To find the biaxial strain in the (001) plane that brings the maximum atomic spin moment of MnSiN2 (Pna2_1) to 3.47 μB within 0.01 μB, runs with PBEsol in the unnamed code are made at several settings. Runs could be performed at 0, +1.2, +2.4 and +3.6 % and at no other settings.

The first run, at +1.2 %, gives 3.53 μB. With the result too high and no direction yet known, a second run is made at +2.4 %, giving 3.58 μB. On a straight line through the two latest results, the target falls at about -0.2 %, and the run at 0 %, the nearest available setting, gives 3.47 μB. The result falls within the tolerance, which concluded the search.